We look for the biaxial strain in the (100) plane that brings the strain normal to the plane of HfO2 (P2_1/c) to -2.2 %, with a tolerance of 0.2 %. The calculations use PBE as implemented in VASP. Runs are only possible at the following settings: -3, -1.5, +1.5 and +3 %.

A first calculation at +1.5 % yields -1.1 %. So far the value is too high. Since a crystal that is stretched in a plane usually gets thinner across it, the next run moves to the side that this points to, with +3 %, and gives -2.1 %. That is within the tolerance, so the search stops here.